Searching among crystals of space group P3m1 that contain carbon for a crystal with a chosen elastic constant C11

Among 11 crystals of space group P3m1 that contain carbon, one with an elastic constant C11 of 326.4 GPa within 10.0 GPa is sought. The calculations use MACE-MPA-0 in MACE, one candidate at a time. Earlier calculations already provide formation energy for all candidates, summarised in this table.

| candidate | formation energy (eV/atom) |
|---|---|
| ZrWC2 | −0.0075 |
| TiTaNbC3 | −0.7261 |
| Al2CS | −0.5480 |
| NbVC | −0.4719 |
| ZrMoCN | −0.5089 |
| Hf5NbC3N3 | −1.3730 |
| TaSi5C6 | −0.1642 |
| GeSnPb7C7 | 1.2190 |
| WMoGeC | 0.0599 |
| TiNb2GeC4 | 0.0698 |
| TaSi2C3 | −0.0450 |

Guiding the choice is a rule from earlier results for crystals of space group P3m1 that contain carbon: as formation energy rises, elastic constant C11 mostly falls.

The search begins with TiNb2GeC4, which gives 241.3 GPa. The value lies below the target. A candidate with a lower formation energy is needed. NbVC, at −0.4719 eV/atom, gives 375.2 GPa. Joining the last two results by a straight line gives a formation energy of about −0.2745 eV/atom. TaSi5C6, with −0.1642 eV/atom, is nearest among those left and yields 385.5 GPa. The result for TaSi5C6 moved away from the target, against the rule of thumb, so formation energy is not all that counts. The search goes on. Since the result is too high, WMoGeC is chosen next for its higher formation energy of 0.0599 eV/atom, and it gives 319.2 GPa. The search is complete after four runs, since this crystal meets the target.